**Finding the pressure at which WOF4 (I4) reaches a target volume per atom**

To answer at which pressure the volume per atom of WOF4 (I4) reaches 13.10 Å³ within 0.20 Å³, runs with PBEsol in the unnamed code are carried out. Only the settings 0, 0.9, 2.1 and 4.5 GPa were available for the runs.

Starting at 0 GPa, the calculation gives 17.05 Å³. It is known that pressure lowers the volume per atom. With the present value too high, the next run therefore uses 0.9 GPa, which yields 14.28 Å³. Still short of the target after a step in the right direction, the search goes on to 2.1 GPa. The result is 13.19 Å³. Here the tolerance is met, and the search stops after three runs in total.